Candidates: 10 crystals that contain tellurium. The band gap of each is calculated in turn with PBEsol in CP2K until one reaches 0.609 eV within 0.070 eV. Structural relaxation was done separately, with r2SCAN, prior to these calculations.

Known mean atomic mass for all candidates:

| candidate | mean atomic mass (u) |
|---|---|
| Ba3Cu4PbTe8 (I4mm) | 118.4 |
| K2TeO3 (P-3) | 42.3 |
| BaCuTe2 (P4/nmm) | 114.0 |
| Cd3HgPb2Te4Se2 (Cm) | 135.0 |
| Y5AuTe4 (I4/m) | 115.2 |
| LiPTeO6 (Imma) | 29.1 |
| TiRuTe (half-Heusler) | 92.2 |
| Cu4GeTe5 (R-3m) | 96.5 |
| MgZn2Te3 (Cmc2_1) | 89.6 |
| VTeO4 (P2_1/c) | 40.4 |

The choice of candidate follows a trend seen in earlier results for crystals that contain tellurium. There, a higher mean atomic mass mostly comes with a smaller band gap.

The search starts with Ba3Cu4PbTe8, which gives 0.000 eV.

The last value is too low. Moving to a lower mean atomic mass, the next candidate is Cu4GeTe5, with 96.5 u. It gives 0.000 eV.

To raise the value, a crystal with a lower mean atomic mass is taken: MgZn2Te3, at 89.6 u. Its result is 1.341 eV.

Joining the last two results by a straight line gives a mean atomic mass of roughly 93.4 u for the target. The closest candidate left is TiRuTe, with 92.2 u. It gives 0.760 eV.

Search closed without a match. The results so far and the search rule place the wanted crystal at a mean atomic mass between 92.2 u and 96.5 u. None of the untried candidates falls in that interval. Closest result: TiRuTe, at 0.760 eV.